This section seeks the thickness of a film with (311) faces that brings the mean nearest-neighbour distance of Cu (fcc) to 2.481 Å, within 0.003 Å. The calculations are done with PET-MAD-S 1.6 in UPET 0.3.1. Only the settings 4.3, 8.5, 12.8 and 17 Å were available for the runs.

With 4.3 Å as the first setting, the result is 2.441 Å. Because the opening run already used the outermost setting and came out too low, the search could move in one direction only. The next run used 8.5 Å, with the result 2.461 Å.

Still short of the target after a step in the right direction, the search goes on to 12.8 Å. The result is 2.481 Å. The tolerance is satisfied at this point, which concludes the search.